The question is which of 9 crystals that contain lithium has a band gap of 1.86 eV, within 0.10 eV. The band gap is calculated with vdW-DF-cx in SIESTA, one candidate at a time. For each candidate the formation energy is already known from earlier calculations, and these values are collected in the following table.

```
candidate     structure  formation energy (eV/atom)
LiC12            P6/mmm                        0.08
Li2WSnO6             R3                       -2.15
Li2ZrO3            C2/c                       -3.02
LiMo6Se8            R-3                       -0.61
LiCdBi     half-Heusler                       -0.19
LiAsBr4            C2/m                       -1.16
Li4Si2PN3          Amm2                       -0.32
LiBi6Se8            R-3                       -0.35
NaLi2Sb         Heusler                       -0.61
```

The choice is guided by earlier results for crystals that contain lithium, in which the band gap mostly falls as the formation energy rises.

The first candidate is LiC12, with a calculated band gap of 0.00 eV. That is too low, so a crystal with a lower formation energy is chosen next: LiAsBr4, whose formation energy is -1.16 eV/atom. It gives 1.89 eV. With this the result falls inside the tolerance, which identifies the crystal that was looked for.